# How the share of S replaced by Se controls the volume per atom of Hf3P2S3 (P-62m)

The task is to find the share of S replaced by Se that brings the volume per atom of Hf3P2S3 (P-62m) to 19.5 Å³, within 0.1 Å³. Each run is a calculation with PBE in GPAW 26.7.0. Only the settings 0, 33.3, 66.7 and 100 % can be computed. Values between them are not available.

The first setting is 66.7 %. It gives 20.4 Å³. This is too high. One run does not show which way to go. A second run is therefore made at 33.3 %. It gives 20.0 Å³. The direction was correct, yet the target was not reached. We continue to 0 %. The result is 19.5 Å³. The result is close enough to 19.5 Å³. The search is complete after three runs.